A density of 11.726 g/cm³, within 0.300 g/cm³, is looked for among 10 crystals of four elements. Candidates are calculated singly with PET-MAD-S 1.6 in UPET. Known values of mean atomic mass for all candidates are given in the following table.

| candidate | mean atomic mass (u) |
|---|---|
| Al2Ga4AsP5 (Pmm2) | 47 |
| Al2BSbP2 (P3m1) | 41 |
| Hf2NbCN2 (Imm2) | 82 |
| ZrHf2W3N6 (P3) | 90 |
| GaBAsP (Pmm2) | 47 |
| HfZn3AlGa2 (P1) | 77 |
| HfTa2NbO8 (Imm2) | 63 |
| ZrHf2CN2 (Pm) | 81 |
| YAl4Ga3N8 (Pm) | 32 |
| Ti2Nb2CN3 (I4/mmm) | 42 |

For crystals of four elements, earlier results indicate that the density is mostly higher when the mean atomic mass is higher. This trend was applied when selecting candidates. The first candidate is GaBAsP, for which 4.632 g/cm³ is obtained. The result is below the target. ZrHf2W3N6, whose mean atomic mass is higher (90 u), is calculated next, and 12.882 g/cm³ is obtained. Following a straight line through the last two results, a mean atomic mass of about 84 u should fit. Hf2NbCN2, with 82 u, is the nearest remaining and gives 11.652 g/cm³. Hf2NbCN2 meets the target with 11.652 g/cm³, after three runs.